This section identifies which of 9 films with (010) faces that contain oxygen reaches an electron affinity of 1.30 eV to within 0.05 eV. Each candidate is calculated in turn with r2SCAN in the unnamed code. All structures used here were relaxed beforehand with PBE.

Earlier calculations give the band gap for every candidate, as listed in the following table.

```
candidate	crystal structure	film	band gap (eV)
ZrO2(010)	P2_1/c	7.9 Å	2.56
Mg3Zn4Cd2O9(010)	–	15 Å, Cd at the surface	1.30
BaAu2PbO4(010)	C2/m	7.6 Å	0.33
MgZn2O3(010)	–	15 Å, Zn at the surface	2.02
Mg3Zn4Co2O9(010)	–	15 Å, Co at the surface	0.74
TaAlN2O(010)	Cc	9.2 Å	1.76
Ta2O5(010)	Pmmn	13.1 Å	1.55
MgCd3O4(010)	Cm	5.3 Å	1.55
TiVO4(010)	Pmn2_1	3.7 Å	0.41
```

Earlier results for films with (010) faces that contain oxygen show that those with a larger band gap mostly have a smaller electron affinity. This guides the choice of candidates. We start with TiVO4(010), which gives 4.74 eV. To lower the result, we select ZrO2(010), with a larger band gap of 2.56 eV. Its value is 1.29 eV. This crystal meets the target, and no further candidates are examined.